**The density of states near the Fermi level across crystals of space group Cm that contain carbon and the search for a desired value**

There are 11 crystals of space group Cm that contain carbon to choose from, and the aim is a density of states near the Fermi level of 0.05 states/eV per atom, within 0.01 states/eV per atom. Each candidate's density of states near the Fermi level is computed separately at the r2SCAN level in GPAW 26.7.0. The table below gives the mean atomic mass of each candidate, which is known in advance.

```
candidate	mean atomic mass (u)
W4MoC5	89.1
Si3Sn5C2	70.2
Ta3Ge3SnC	111.4
Zr2HfMoC2N2	63.6
Si3Ge5C2	47.1
Si3Ge4C	48.3
SiSn3C2	68.0
Si3GeSnC3	39.0
Si5SnC2	35.4
Si3Pb5C2	114.4
Hf2Ti2CN3	63.3
```

The choice is guided by earlier results for crystals of space group Cm that contain carbon, in which the density of states near the Fermi level is mostly higher where the mean atomic mass is higher. We begin with W4MoC5, which gives 0.15 states/eV per atom. To lower the result, a candidate with a lower mean atomic mass is needed, and Si3Sn5C2 (70.2 u) is calculated next, giving 0.33 states/eV per atom. That Si3Sn5C2 moves the result away from the target indicates that the mean atomic mass is only a partial guide. The search is continued. The next candidate, Si5SnC2, has a lower mean atomic mass, namely 35.4 u, since the last result was too high. Its value is 0.05 states/eV per atom. This crystal therefore meets the requirement, and the search is complete.